Share of B replaced by Al required for a target bulk modulus in BP (zinc blende)

A target bulk modulus of 112.91 GPa, with a tolerance of 4.00 GPa, is set for BP (zinc blende). The required share of B replaced by Al is located by calculations with PBEsol in VASP 6.6.1. The available settings are limited to 0, 25, 50, 75 and 100 %.

At 0 %, a value of 169.21 GPa is obtained in the first run. 25 % was chosen next and gave 136.19 GPa. It was selected because the first run, made at an extreme setting, gave a value that was too high, which leaves only the settings on one side. A linear estimate from the last two runs places the target at about 43 %. The run is made at 50 %, the nearest available setting, and gives 115.61 GPa. The tolerance is met, and the search is concluded after three runs.